At which strain along [11-20] under uniaxial stress does the uniaxial stress of HgSiPN (P3m1) come to -0.61 GPa, within 0.20 GPa? Calculations with PET-OMat-S in UPET 0.3.1 are used to answer this. The available settings were limited to -1.5, -0.75, +0.75 and +1.5 %.

The first run, at +1.5 %, gives 1.63 GPa.
With the value too high, the choice of the next setting follows from the fact that more stretching needs more tensile stress. It is +0.75 %, with a result of 0.88 GPa.
According to a straight line through the two latest runs, the target should be met near -0.74 %. The nearest setting, -0.75 %, gives -0.65 GPa.
With this value inside the tolerance, the search stops after three runs.